Using GPAW with r2SCAN, I went through 11 crystals of two elements one at a time to find one with a transverse speed of sound of 3.07 km/s, within 0.09 km/s.

Here is the mean nearest-neighbour distance for each candidate, taken from earlier calculations.

| candidate | structure | mean nearest-neighbour distance (Å) |
|---|---|---|
| WGe | WC type | 2.569 |
| AlSb | zinc blende | 2.672 |
| TaW | Cmmm | 2.779 |
| PtS | rock salt | 2.512 |
| ZnTe | P6_422 | 2.683 |
| InPd | CsCl type | 2.831 |
| NbB2 | P6/mmm | 2.008 |
| CoGe | P2_13 | 2.359 |
| TaC | rock salt | 2.233 |
| SiGe7 | Amm2 | 2.433 |
| HfZn | CsCl type | 2.843 |

Past results on crystals of two elements point one way. A larger mean nearest-neighbour distance usually comes with a lower transverse speed of sound, and that helps decide what to try.

First candidate: NbB2. Its transverse speed of sound comes out at 5.55 km/s. The result is above the target, so the next candidate should have a larger mean nearest-neighbour distance. AlSb has 2.672 Å and comes out at 2.79 km/s. A linear estimate from the two most recent results suggests a mean nearest-neighbour distance of approximately 2.605 Å. The nearest remaining candidate is WGe, with 2.569 Å, which yields 2.89 km/s. The last two results, joined by a straight line, point to a mean nearest-neighbour distance of about 2.384 Å. Among the candidates left, CoGe is nearest, with 2.359 Å, and gives 3.09 km/s. That matches the target of 3.07 km/s, and the search is done after four runs.